For LaHg (CsCl type), we search for the biaxial strain in the (001) plane that gives a mean nearest-neighbour distance of 3.401 Å within 0.001 Å, calculating each setting with CHGNet 0.3.0 in the chgnet package. Keep in mind that calculations are available only at -1.5, 0, +1.5 and +3 %, so the answer has to be one of these settings.

The calculation at 0 % comes out at 3.398 Å.

So far the result is too low. Recall that stretching a crystal usually moves its atoms apart. Following that, we try +1.5 % next and obtain 3.401 Å. This meets the target of 3.401 Å within the tolerance, so no further runs are needed.